For WMoTe4 (single layer), the share of Te replaced by S is sought at which the mean nearest-neighbour distance comes to 2.43 Å, with a tolerance of 0.02 Å. The runs are SevenNet-l3i5 calculations performed in SevenNet. Calculations can be carried out only at 0, 25, 50, 75 and 100 %.

Starting at 50 %, the calculation returns 2.52 Å.

This exceeds the target. To establish which way the value changes, a second run is made at 100 %, with the result 2.42 Å.

This value meets the target of 2.43 Å within the tolerance, and no further run is needed.

Interpolation between the runs places the setting for exactly 2.43 Å at about 95.0 %.